Target: a density of states near the Fermi level of 0.705 states/eV per atom within 0.020 states/eV per atom. Candidates: 9 crystals of the WC type that contain molybdenum. Calculations: LDA, SIESTA 5.4.2, one at a time. Already available for all candidates is the mean atomic mass:

| candidate | mean atomic mass (u) |
|---|---|
| MoSb | 108.86 |
| RuMo | 98.51 |
| MoP | 63.46 |
| AgMo | 101.91 |
| MoN | 54.98 |
| AlMo | 61.47 |
| CuMo | 79.75 |
| IrMo | 144.09 |
| MoC | 53.98 |

For crystals of the WC type that contain molybdenum, earlier results indicate that mean atomic mass and density of states near the Fermi level mostly rise together: a higher mean atomic mass usually means a higher density of states near the Fermi level. The next candidate is picked on this basis.

First candidate: AgMo, with a density of states near the Fermi level of 0.732 states/eV per atom.

Too high, so a crystal with a lower mean atomic mass is next: CuMo, with mean atomic mass 79.75 u. It gives 0.699 states/eV per atom.

This meets the target of 0.705 states/eV per atom, so the search ends with this crystal.